Among 9 films that contain selenium, the search looks for one with an ionisation energy of 5.69 eV, within 0.03 eV. Each candidate is calculated separately with r2SCAN in the unnamed code. Before these calculations, all structures had been relaxed with PBE. Earlier calculations provide the band gap for the candidates as follows.

<table>
<tr><th>candidate</th><th>crystal structure</th><th>film</th><th>band gap (eV)</th></tr>
<tr><td>PdSeS(100)</td><td>Pca2_1</td><td>11.7 Å</td><td>0.626</td></tr>
<tr><td>Cd2HgTe2Se(010)</td><td>Imm2</td><td>9.2 Å</td><td>1.273</td></tr>
<tr><td>K2Au2GeSe4(010)</td><td>Fddd</td><td>14.0 Å</td><td>1.719</td></tr>
<tr><td>PtTeSe(11-20)</td><td>P3m1</td><td>3.9 Å</td><td>0.662</td></tr>
<tr><td>ZnCd3Se2S2(010)</td><td>Cm</td><td>10.4 Å</td><td>1.871</td></tr>
<tr><td>MgZnSe2(110)</td><td>P4/mmm</td><td>10.9 Å</td><td>0.205</td></tr>
<tr><td>Nb2Se3(010)</td><td>P2_1/m</td><td>5.2 Å</td><td>0.415</td></tr>
<tr><td>KSbSe2(001)</td><td>P2/c</td><td>6.3 Å</td><td>1.319</td></tr>
<tr><td>BiSbSe3(100)</td><td>Pnma</td><td>5.8 Å</td><td>1.180</td></tr>
</table>

In films that contain selenium, the ionisation energy is mostly higher when the band gap is larger, as earlier results show. The search uses this trend to pick candidates.

For Nb2Se3(010), the first candidate, the result is 4.86 eV. With the value too low, K2Au2GeSe4(010) follows, with a larger band gap of 1.719 eV. It yields 5.40 eV. Too low. The next candidate, ZnCd3Se2S2(010), has a larger band gap of 1.871 eV and gives 6.06 eV. The search ends without a match. Based on the results so far and the rule that guided the search, the wanted crystal should have a band gap between 1.719 eV and 1.871 eV, but none of the untried candidates falls in this range. The closest result came from K2Au2GeSe4(010), with 5.40 eV.